Which of 13 crystals that contain potassium has a mean nearest-neighbour distance of 2.34 Å, within 0.07 Å? To answer this, candidates are calculated one after another using PET-MAD-S 1.6 in UPET. The candidates, with their previously known mean atomic masses, are these:

| candidate | mean atomic mass (u) |
|---|---|
| K2AgWCl6 (Fm-3m) | 58 |
| KTi2PC (P4mm) | 36 |
| K3SiH7 (P4/mbm) | 14 |
| K4Se3S3 (P1) | 49 |
| KAgPdBr4 (Pmmm) | 82 |
| KNaPbPN (Pmm2) | 63 |
| KSn2I5 (I4/mcm) | 114 |
| KSbSe2 (P2/c) | 80 |
| KI (CsCl type) | 83 |
| KGaSe2 (I-42d) | 67 |
| K3Bi (Fm-3m) | 82 |
| K2PdH4 (I4/mmm) | 27 |
| KYPt2As2 (Pmm2) | 111 |

Earlier results for crystals that contain potassium show that those with a higher mean atomic mass mostly have a larger mean nearest-neighbour distance, and this guides the choice of candidates.

First to be calculated is K3SiH7, with a mean nearest-neighbour distance of 2.02 Å.

Since the result is below the target, KTi2PC is chosen next for its higher mean atomic mass of 36 u. Its result is 2.34 Å.

This crystal is therefore the one being looked for.